At which pressure does Ga2AsP (P3m1) reach a mean nearest-neighbour distance of 2.3844 Å, to within 0.0020 Å? This is settled by r2SCAN calculations run in GPAW. Runs can be done at 0, 1.5, 3 and 4.5 GPa only.

At 0 GPa, the first calculation returns 2.3982 Å. Result too high at this point. It is known that pressure usually brings the atoms closer together. Following that, 1.5 GPa was tried and gave 2.3843 Å. That is within tolerance, so the search stops here. Between the runs, interpolation places the exact target of 2.3844 Å at about 1.49 GPa.